## Dependence of the lattice parameter a of ScNbO4 (P-4m2) on pressure

The pressure at which ScNbO4 (P-4m2) attains a lattice parameter a of 3.511 Å, within 0.002 Å, is sought through calculations with PET-OMat-S in UPET 0.3.1. The computed data cover only the settings 0, 3, 6 and 9 GPa.

The first run, at 0 GPa, gives 3.538 Å. With the current value too high, the search moves to 6 GPa, because pressure usually shortens the lattice parameters. This setting gives 3.510 Å.

This is within the tolerance of the target, and the search ends. Interpolation between the runs places the exact value of 3.511 Å at about 5.79 GPa.